Strain along [010] under uniaxial stress as a control on the effective hole mass of GaPO4 (C222_1)

At which strain along [010] under uniaxial stress would the effective hole mass of GaPO4 (C222_1) come to 3.626 mₑ, within 0.002 mₑ? We answered this with PBEsol runs in the unnamed code. The search was limited to the settings for which runs were possible, namely -1.6, -0.8, 0 and +0.8 %.

The search began at 0 %, with a result of 3.621 mₑ. The value was below the target, and the direction was not yet known, so we tried +0.8 % next. This gave 3.515 mₑ. Reversing direction, we ran at -0.8 %, with a result of 3.633 mₑ. The search ended without a match. -0.8 % and 0 % were adjacent settings whose results bracketed 3.626 mₑ, yet both fell outside the tolerance. 0 % came closest with 3.621 mₑ. Linear interpolation put the target at roughly -0.33 %.

The following table records each run in the sequence in which it was performed.

| strain (%) | hole mass (mₑ) |
|---|---|
| 0 | 3.621 |
| 0.8 | 3.515 |
| -0.8 | 3.633 |